At what pressure does the density of Cu5AuSn6 (P-3m1) reach 9.188 g/cm³, within 0.030 g/cm³? We answer this with calculations using PBEsol in SIESTA 5.4.2. Only the following settings are available for runs: 0, 2, 4 and 8 GPa.

The run at 0 GPa comes first and gives 8.840 g/cm³. At this stage the value is too low. Physics helps with the next step: pressure raises the density. We therefore choose 4 GPa, which gives 9.181 g/cm³. We can stop here: at 4 GPa the value is 9.181 g/cm³, close enough to the target of 9.188 g/cm³.